# Finding a crystal with a given longitudinal speed of sound among crystals of two elements

The target is a longitudinal speed of sound of 7.3 km/s with a tolerance of 0.1 km/s, among 9 crystals of two elements. Calculations use MACE-MPA-0 in MACE, one candidate at a time. The volume per atom of every candidate is known from earlier calculations and listed below.

| candidate | structure | volume per atom (Å³) |
|---|---|---|
| Rh2Bi | antifluorite | 19.83 |
| Mg7Mn | Fm-3m | 21.46 |
| Co4Pd | I4/mmm | 11.91 |
| Cr3Mo | Fm-3m | 12.96 |
| Co2Ni | CdI2 type | 10.94 |
| TiGa | P4/mmm | 15.71 |
| CdTe | rock salt | 28.99 |
| NbN | rock salt | 11.02 |
| CdO | zinc blende | 17.08 |

Earlier results for crystals of two elements show that those with a larger volume per atom mostly have a lower longitudinal speed of sound. This guides the choice. The first calculation, for CdO, gives a longitudinal speed of sound of 4.3 km/s. This is too low, so the next candidate has a smaller volume per atom: NbN, at 11.02 Å³. It gives 7.2 km/s. The result meets the target, so this crystal ends the search.